Here we search 9 crystals that contain boron for one whose band gap comes to 1.361 eV within 0.200 eV. Calculations with PBEsol in VASP are run for one candidate at a time.

Earlier calculations already give the mean nearest-neighbour distance of each candidate, as listed in the following table.

```
candidate,structure,mean nearest-neighbour distance (Å)
AlIn2BN4,I-4,1.78
Al2GaB3N6,P31m,1.64
NaBCl4,Cmcm,2.02
ScAl3B4N8,Pm,1.64
Cr2WB3,Amm2,1.99
Al2InBN4,P-42m,1.77
AlBSb2,P-4m2,2.42
Y3Ni13B2,P6/mmm,2.30
Sc9InSn2B3,P-3m1,2.50
```

For crystals that contain boron, earlier results show that the mean nearest-neighbour distance and the band gap mostly move in opposite directions, so that a larger mean nearest-neighbour distance goes with a smaller band gap. We used this trend to pick the next candidate.

The calculation for ScAl3B4N8, the first candidate, gives 2.267 eV. This is too high, so we next take a crystal with a larger mean nearest-neighbour distance: AlIn2BN4, whose mean nearest-neighbour distance is 1.78 Å. It gives 1.428 eV. So this is the crystal that was sought, and the search ends at this point.